## Determination of the strain along [11-20] under uniaxial stress that yields a target transverse strain in WMoS4 (P-6m2)

This study seeks the strain along [11-20] under uniaxial stress that brings the transverse strain of WMoS4 (P-6m2) to 0.190 %, within 0.040 %, by means of PBE+D3(BJ) calculations with VASP. Calculations could be carried out only at -2.4, -1.2, +1.2 and +2.4 %.

The first run, at +2.4 %, gives -0.430 %. The current value is too low. As a crystal that is stretched in one direction usually shrinks across it, the appropriate next setting is -1.2 %, for which the calculation returned 0.205 %. This falls within the tolerance, and the search is accordingly concluded.